Among 11 crystals of space group P3m1 that contain arsenic, I wanted one with a density of 4.0 g/cm³, to within 0.1 g/cm³. The density was calculated with PET-OMat-S in UPET for one candidate at a time. This table gives the mean atomic mass of each candidate, known before the search.

```
candidate     mean atomic mass (u)
Al4In4AsN7                    46.3
GaTlAsP                       95.0
BaMg2AsP                      58.4
AlGa4B3As4N4                  43.4
CaMg2AsP                      38.9
AlTlAsP                       84.3
Al3Ga3As5P                    58.0
Al2BAs3                       48.3
Al4Sb3As                      68.5
CdGeAsN                       68.5
SrMg2AsP                      48.4
```

Among crystals of space group P3m1 that contain arsenic, a higher mean atomic mass has mostly gone with a higher density in earlier results, so I let that guide which candidate to try. I began with BaMg2AsP and got 3.7 g/cm³. To bring the value up I chose Al4Sb3As, with a higher mean atomic mass (68.5 u). It gives 4.0 g/cm³. This crystal fits the target within the tolerance, and I stopped the search after two runs.